The aim is to find the strain along [0001] under uniaxial stress at which Se (P3_121) has a maximum zone-centre phonon frequency without LO shift of 203.8 cm⁻¹, to within 0.5 cm⁻¹. Calculations use PBE+D3(BJ) in Quantum ESPRESSO. Only the settings -1, 0, +1 and +2 % can be computed, and the search is restricted to them.

A first run at +2 % yields 196.9 cm⁻¹. Run one was made at the edge of the available settings. Its value was too low, which leaves settings on one side only. Setting +1 % comes next and gives 199.9 cm⁻¹. Drawing a straight line through the last two points gives about -0.3 %. The nearest setting we can use, 0 %, yields 202.8 cm⁻¹. Right direction, not far enough: we move on to -1 % and obtain 205.5 cm⁻¹. The search ends without a match. Settings -1 % and 0 % are neighbours, and their results enclose 203.8 cm⁻¹, yet both fall outside the tolerance. Closest is 0 % at 202.8 cm⁻¹. Linear interpolation puts the target near -0.4 %.